Adjusting share of Si replaced by Pb to reach a chosen volume per atom in SiGe (zinc blende)

This search varies the share of Si replaced by Pb for SiGe (zinc blende). The target volume per atom is 29.422 Å³, within 0.500 Å³. Each run is a calculation with PET-MAD-S 1.6 in UPET 0.3.1. Runs are possible only at 0, 25, 50, 75 and 100 %.

Run 1 is at 100 %. It gives 32.281 Å³.

The first run used a setting at one end of the range. Its value was too high. Only settings on one side remain. The next run uses 50 %. It gives 26.267 Å³.

A straight line through the last two runs reaches the target at about 76 %. The nearest available setting is 75 %. It gives 29.182 Å³.

This lies within the tolerance. The search is complete after three runs.

All runs described above are given below, in order.

| share replaced (%) | volume per atom (Å³) |
|---|---|
| 100 | 32.281 |
| 50 | 26.267 |
| 75 | 29.182 |